**Locating a target substitution energy within silicon-doped crystals that contain phosphorus**

This search determines which of 14 silicon-doped crystals that contain phosphorus reaches a substitution energy of 1.100 eV within 0.100 eV. The substitution energy is obtained with SevenNet-l3i5 in SevenNet 0.13.0, for one candidate per run. The distance to the site's neighbours of each candidate, known from earlier calculations, is listed below.

| candidate | crystal structure | defect | mean distance to neighbours (Å) |
|---|---|---|---|
| GaInAsP | Cm | Si-doped, cell of 32 atoms | 2.51 |
| AlInSbP | Cm | Si-doped, cell of 24 atoms | 2.44 |
| AlGa5PN5 | R3 | Si-doped, cell of 24 atoms | 1.88 |
| Al6Sb3AsP2 | Cm | Si-doped, cell of 48 atoms | 2.51 |
| Al2PN | P3m1 | Si-doped, cell of 36 atoms | 2.44 |
| BaCu2AsP | I4mm | Si-doped, cell of 25 atoms | 2.41 |
| GaInP2 | Pmn2_1 | Si-doped, −2.25% biaxial strain in the (001) plane, cell of 32 atoms | 2.29 |
| Ga5BP6 | P3m1 | Si-doped, cell of 36 atoms | 2.37 |
| Al4Ga2As5P | P3m1 | Si-doped, cell of 36 atoms | 2.47 |
| CuAg2PSe4 | I-4 | Si-doped, cell of 40 atoms | 2.32 |
| Al2SbP | P-4m2 | Si-doped, cell of 32 atoms | 2.49 |
| MgSnP2S6 | – | Si-doped, sheet, cell of 30 atoms | 2.15 |
| Al3GaAs3P | R3m | Si-doped, cell of 32 atoms | 2.36 |
| Ga4SbAsP2 | Amm2 | Si-doped, cell of 32 atoms | 2.44 |

The choice is guided by earlier results for silicon-doped crystals that contain phosphorus: in these, the substitution energy is mostly higher where the distance to the site's neighbours is larger.

1. For Si-doped Al2SbP, the first crystal calculated, the substitution energy comes out as 0.654 eV.
2. To raise the result, Si-doped GaInAsP is chosen, whose distance to the site's neighbours is larger (2.51 Å). Its value is 1.113 eV.

The value lies within the tolerance around the target of 1.100 eV, so this crystal is the one sought.